Among 11 tantalum-doped crystals, one with a substitution energy of -0.81 eV, within 0.10 eV, was sought. The substitution energy was calculated for one candidate at a time with VASP 6.6.1 at the PBEsol level. Values of change in volume per atom from earlier calculations are collected below for all candidates.

| candidate | crystal structure | defect | change in volume (%) |
|---|---|---|---|
| ZrHf | WC type | Ta-doped, cell of 36 atoms | -0.571 |
| Nb3Pt | Pm-3n | Ta-doped, cell of 32 atoms | 0.034 |
| NbWSi3C5 | P3m1 | Ta-doped, cell of 40 atoms | 0.031 |
| HfTi3Be4Si4 | P2/m | Ta-doped, cell of 24 atoms | 0.224 |
| Co2Mo | I4_1/amd | Ta-doped, −1.2% biaxial strain in the (001) plane, cell of 24 atoms | 0.431 |
| NbCo3 | Cu3Au type | Ta-doped, cell of 32 atoms | 0.065 |
| TiNbAl5Cu | P4/mmm | Ta-doped, cell of 32 atoms | -0.051 |
| YIr2Si2 | P4/nmm | Ta-doped, cell of 30 atoms | -1.439 |
| Ba2HfPbO6 | Fm-3m | Ta-doped, cell of 40 atoms | -0.058 |
| ZrHfN2 | P4/mmm | Ta-doped, −0.8% biaxial strain in the (001) plane, cell of 32 atoms | -0.419 |
| ZrHfTiN3 | P3m1 | Ta-doped, cell of 24 atoms | -1.106 |

Earlier results for tantalum-doped crystals show that those with a larger change in volume per atom mostly have a lower substitution energy. This is used to guide the choice of candidates.

The calculations began with Ta-doped HfTi3Be4Si4, whose substitution energy came out as 0.57 eV.

The value exceeds the target. Accordingly, Ta-doped Co2Mo, whose change in volume per atom is larger at 0.431 %, was calculated next and yielded -0.77 eV.

The target of -0.81 eV is thus met within the tolerance, and the search is concluded after two runs.